At which strain along [11-20] under uniaxial stress does the uniaxial stress of AlGa5As2P4 (P3m1) come to 1.645 GPa, within 0.200 GPa? PBE calculations in VASP were used to find out. Runs were restricted to -1.6, -0.8, +0.8 and +1.6 %.

Run one was done at −0.8 % and gave −0.880 GPa. Because more stretching needs more tensile stress, and because the value so far was too low, the search continued with +1.6 %. This run gave 1.692 GPa. The result met the target of 1.645 GPa within the tolerance, so no further runs were made.